## YCd4SbO4 (P4/mmm): setting the lattice parameter a by pressure

At what pressure does the lattice parameter a of YCd4SbO4 (P4/mmm) reach 4.6704 Å, within 0.0050 Å? Calculations with PBE in the unnamed plane-wave code answer this. The choice of settings is fixed. Calculations can be done at 0, 2.5, 5 and 7.5 GPa, and at no other values.

Run one is at 7.5 GPa. It yields 4.6437 Å. Here the result is too low. It is known that pressure usually shortens the lattice parameters. Following this, we try 5 GPa. It yields 4.6738 Å. It meets the tolerance. In total the search took two runs. An interpolation between runs suggests exactly 4.6704 Å at roughly 5.28 GPa.